### A crystal with a target lattice parameter a from a set of crystals of space group Im-3

Among 11 crystals of space group Im-3, we search for one with a lattice parameter a of 9.2939 Å, within 0.0700 Å. Candidates are calculated one at a time with PBEsol in VASP.

For all candidates, the mean atomic mass is known beforehand:

| candidate | mean atomic mass (u) |
|---|---|
| Zr4Zn3SnO12 | 43.6 |
| NbAl12 | 32.1 |
| LaOs4As12 | 105.8 |
| SrFe7O12 | 33.5 |
| Hf4Cu3SnO12 | 60.8 |
| LaFe4Sb12 | 107.3 |
| IrSb3 | 139.4 |
| CaFe4Sb12 | 101.4 |
| SrMn7O12 | 33.2 |
| Hf4Zn3SnO12 | 61.0 |
| Al12W | 39.0 |

For crystals of space group Im-3, earlier results show mean atomic masses and lattice parameters a rising together in most cases, and the choice of candidates follows this.

The lattice parameter a of NbAl12, the first candidate, comes out as 7.6128 Å. The result is too low. Next is LaFe4Sb12, whose mean atomic mass is higher (107.3 u), giving 9.0535 Å. This is too low, so a crystal with a higher mean atomic mass is next: IrSb3, at 139.4 u. It gives 9.2785 Å. With the target of 9.2939 Å met within tolerance, this crystal ends the search. In total, three runs were made.